To find the pressure that gives Ta3Nb2Ru3 (R-3m) a lattice parameter a of 5.959 Å (within 0.007 Å), I ran a series of PBE calculations in GPAW. The set of settings is fixed at 0, 3, 6 and 12 GPa, and runs outside that set are not possible.

At 3 GPa the result is 5.980 Å.

So far the result is too high, and because pressure usually shortens the lattice parameters, the search moves to 12 GPa. That run gives 5.882 Å.

From a straight line through the two most recent results, the target should be at about 4.9 GPa. The run at 6 GPa, as close as possible to that, gives 5.946 Å.

The neighbouring settings 3 GPa and 6 GPa give results on either side of 5.959 Å, but both miss the tolerance, and there is nothing in between to try. The better of the two is 6 GPa, with 5.946 Å. Linear interpolation between them suggests the target would be reached at about 4.9 GPa.